**Finding the biaxial strain in the (0001) plane that gives HfS2 (CdI2 type) the wanted band gap**

At which biaxial strain in the (0001) plane does the band gap of HfS2 (CdI2 type) reach 1.193 eV, within 0.020 eV? We answer this with calculations using optB88-vdW in CP2K. The available settings are -3, -1.5, 0, +1.5 and +3 %, and runs can only be done at these values.

For a start, we try 0 %, which gives 1.078 eV. That is too low, and one run alone does not tell us which way to go, so we make a second run at -1.5 %. It gives 1.015 eV. A linear estimate based on the last two runs points to about +2.7 %. At +3 %, the nearest available setting, the result is 1.181 eV. Good, that lies within the tolerance of the target value. The search ends here.